Using UPET 0.3.1 with PET-OMAD-S, we search for the biaxial strain in the (111) plane giving TiCoSb (half-Heusler) a mean nearest-neighbour distance of 2.481 Å, within 0.003 Å. The available settings are -3, -2, -1 and 0 %, and runs are limited to these.

First, at −3 %: 2.461 Å. It is known that stretching a crystal usually moves its atoms apart. As the current value is too low, the search moves to −1 % and obtains 2.500 Å. Linearly, the last two runs point to about −2.0 %. Running at −2 %, the nearest available, yields 2.480 Å. That is close enough to the target of 2.481 Å, and the search stops here.